LiTaO3 (R3c): locating the biaxial strain in the (11-20) plane that yields a chosen minimum direct gap

Using r2SCAN in VASP 6.6.1, runs on LiTaO3 (R3c) are made at several values of biaxial strain in the (11-20) plane until the minimum direct gap comes to 4.15 eV, within 0.02 eV. The crystal structures were relaxed beforehand with PBEsol. Calculations could be carried out only at the following settings: -2.4, -1.2, 0, +1.2 and +2.4 %.

The series began at 0 %, with a result of 4.35 eV. As the value is too high and the direction is not yet known, a second point was calculated at -2.4 %. The result was 4.47 eV. Since the previous step led away from the target, +1.2 % was tried on the other side. The result was 4.23 eV. The last two results, joined by a straight line, indicate roughly +2.4 %. At +2.4 %, the closest setting, the result was 4.14 eV. The result agrees with the target of 4.15 eV within the tolerance, so no further runs are needed. The search took four runs.

The table below records each of these runs in the sequence in which it was performed.

```
strain (%)  minimum direct gap (eV)
0                              4.35
-2.4                           4.47
1.2                            4.23
2.4                            4.14
```